Finding the strain along [010] under uniaxial stress that gives Hf4SiGeSn2O16 (Pmmm) a chosen density

The task was to set the strain along [010] under uniaxial stress so that Hf4SiGeSn2O16 (Pmmm) had a density of 7.753 g/cm³, within 0.005 g/cm³. Calculations with PET-OMat-S in UPET answered it. We could run the calculations at -1, -0.5, 0, +0.5 and +1 % and at no other settings.

The first run was at -1 %. It gave 7.779 g/cm³.

The current value was too high. The next step followed from the fact that stretching a crystal usually lowers its density. We chose 0 %. It gave 7.728 g/cm³.

From the last two runs, a straight line gave about -0.49 %. We took -0.5 %, the closest available. It gave 7.754 g/cm³.

That met the tolerance. The search was over after three runs.